Adjusting biaxial strain in the (100) plane to reach a target volume per atom for In2Ni6BiSb (Pmm2)

Calculations with r2SCAN in VASP 6.6.1 are used to find the biaxial strain in the (100) plane that gives In2Ni6BiSb (Pmm2) a volume per atom of 15.65 Å³, with a tolerance of 0.02 Å³. Runs are available at -1, -0.5, 0, +0.5 and +1 % and at no intermediate or further settings.

At 0 %, the first calculation gives 15.82 Å³. So far the result is too high. From physics, stretching a crystal usually gives it more volume. Accordingly, -0.5 % was run next, and it gave 15.74 Å³. A linear estimate from the last two results gives about -1.06 %. The closest setting that can be used is -1 %, and it gives 15.66 Å³. This meets the target within the tolerance. The search stops here, with three runs made in total.